Goal: find which of 10 crystals of space group P4/nmm that contain nitrogen has a longitudinal speed of sound of 6.224 km/s, within 0.090 km/s. The longitudinal speed of sound is calculated for one candidate at a time with PET-MAD-S 1.6 in UPET.

Known mean nearest-neighbour distance of the candidates, taken from earlier calculations:

```
candidate  mean nearest-neighbour distance (Å)
TaNbN                                   2.2259
ZrWN                                    2.2445
ThNCl                                   2.6376
ScInN2                                  2.2374
RuWN                                    2.2795
VWN                                     2.1239
CaPdBN                                  1.8420
HfTiN2                                  2.1123
ThBrN                                   2.6748
TiWN                                    2.1808
```

For crystals of space group P4/nmm that contain nitrogen, earlier calculations found a lower longitudinal speed of sound mostly where the mean nearest-neighbour distance is larger. The next candidate is picked on that basis.

Starting with ZrWN: 4.910 km/s.

To raise the result, the next crystal has a smaller mean nearest-neighbour distance: CaPdBN, at 1.8420 Å. Its calculation gives 6.246 km/s.

That matches the target of 6.224 km/s within the tolerance. Search done after two runs.